Finding a target density of states near the Fermi level among crystals that contain germanium

I tried to identify which of 8 crystals that contain germanium has a density of states near the Fermi level matching 0.26 states/eV per atom within 0.02 states/eV per atom. For this I ran PW91 calculations in Quantum ESPRESSO, one candidate at a time.

Before calculating anything, I listed the known mean atomic mass of every candidate.

| candidate | mean atomic mass (u) |
|---|---|
| PtGe (P2_13) | 133.86 |
| Ta2Si3Ge (Amm2) | 86.46 |
| CdAg2Ge (Heusler) | 100.19 |
| Ru6SiGe2 (P-6) | 86.64 |
| TiWGe (R3m) | 101.45 |
| SrAl2Ge2 (P-3m1) | 57.37 |
| LiAg2Ge (Heusler) | 73.83 |
| ZnAg2Ge (Heusler) | 88.44 |

I chose the next candidate based on earlier results for crystals that contain germanium, where a higher mean atomic mass usually comes with a higher density of states near the Fermi level.

I began the search with TiWGe and obtained 1.06 states/eV per atom.

This was too high, so I chose a crystal with a lower mean atomic mass next: LiAg2Ge, whose mean atomic mass is 73.83 u. It gave 0.25 states/eV per atom.

So this is the crystal I was searching for, and I stopped at this point.